Goal of this search: a mean nearest-neighbour distance of 2.729 Å for ZrNb (P2_1/m), with a tolerance of 0.003 Å. The setting varied is thickness of a film with (001) faces. Calculations use PBEsol in VASP 6.6.1. For this search, the available settings are 5.7, 11.3, 17 and 22.6 Å. Values in between cannot be calculated.

At 11.3 Å, the first run gives 2.776 Å. That is too high. One run does not show which way to go. So a second run follows at 5.7 Å. It gives 2.730 Å. It meets the tolerance. In total the search took two runs.